The question here is which pressure sets the density of MgZnBrN (R3m) to 5.244 g/cm³, within 0.005 g/cm³, and we answer it with PBE+D3(BJ) calculations in Quantum ESPRESSO 7.5. Calculations are possible at 0, 0.5, 1 and 1.5 GPa and at no intermediate or further settings.

We start at 0 GPa and obtain 5.144 g/cm³.

The current result is too low. It is known that pressure raises the density. The search accordingly steps to 1 GPa, where the value becomes 5.210 g/cm³.

Drawing a straight line through the last two results, we expect the target at about 1.52 GPa. The nearest setting, 1.5 GPa, yields 5.242 g/cm³.

At 1.5 GPa we reach 5.242 g/cm³, close enough to 5.244 g/cm³, so the search stops after three runs.